Finding the thickness of a film with (001) faces that gives TiNiSi (Pnma) the wanted mean nearest-neighbour distance

We look for the thickness of a film with (001) faces that brings the mean nearest-neighbour distance of TiNiSi (Pnma) to 2.3989 Å, to within 0.0004 Å, calculating with PBE in VASP. Calculations were possible only at 3.5, 7, 10.5 and 14.1 Å.

We start at 7 Å, which gives 2.3953 Å. The value is below the target. With only one run we cannot tell which direction helps, so we try 14.1 Å as well, which gives 2.3988 Å. The result is within the tolerance, so the search is complete after two runs in total.